### Crystals of space group Cm that contain selenium: identification of a crystal with a specified formation energy

Among 10 crystals of space group Cm that contain selenium, a crystal with a formation energy of -0.086 eV/atom, within 0.020 eV/atom, was sought. The formation energy was calculated for one candidate at a time with PBEsol in VASP.

For all candidates, the mean atomic mass is already known and is given in the following table.

```json
[
  {"candidate": "Hg2SeS", "mean atomic mass (u)": 128.1},
  {"candidate": "Sc2Ge2Te4Se", "mean atomic mass (u)": 91.6},
  {"candidate": "Hg5Se2S3", "mean atomic mass (u)": 125.7},
  {"candidate": "CdCoTeSe", "mean atomic mass (u)": 94.5},
  {"candidate": "TiCu4GeSe6", "mean atomic mass (u)": 70.7},
  {"candidate": "Mg2Zn6TeSeS6", "mean atomic mass (u)": 52.5},
  {"candidate": "Au2HgSiTeSe3", "mean atomic mass (u)": 123.4},
  {"candidate": "ZnCd4HgTe3Se3", "mean atomic mass (u)": 111.3},
  {"candidate": "Cd5HgTeSe5", "mean atomic mass (u)": 107.1},
  {"candidate": "Cd4HgSe5", "mean atomic mass (u)": 104.5}
]
```

Within crystals of space group Cm that contain selenium, earlier results link a higher mean atomic mass to a higher formation energy in most cases. The candidates were chosen on this basis.

1. For Mg2Zn6TeSeS6, the first candidate, the calculated formation energy is -0.819 eV/atom.
2. The value lies below the target. Au2HgSiTeSe3, whose mean atomic mass is higher at 123.4 u, was calculated next and gives -0.097 eV/atom.

The result matches the target of -0.086 eV/atom within the tolerance, so this is the crystal sought.